For CaClF (P4/nmm), we are looking for the biaxial strain in the (001) plane that gives a band gap of 5.55 eV within 0.01 eV. Each run is a PBEsol calculation in VASP. Runs are only possible at -3, -1.5, 0, +1.5 and +3 %.

First up is the run at 0 %, which gives 5.52 eV. Too low so far. To see which way the value moves, we ran a second point at -1.5 % and got 5.50 eV.

Wrong direction. Switching to the other side, at +1.5 %, we get 5.53 eV. From the last two points, a straight line hits the target at roughly +3.5 %. The closest setting on offer is +3 %, with a result of 5.56 eV. This is close enough to the target of 5.55 eV, and we stop after four runs.

Here are all the runs so far, in the order they were made.

```
strain (%)  band gap (eV)
0                    5.52
-1.5                 5.50
1.5                  5.53
3                    5.56
```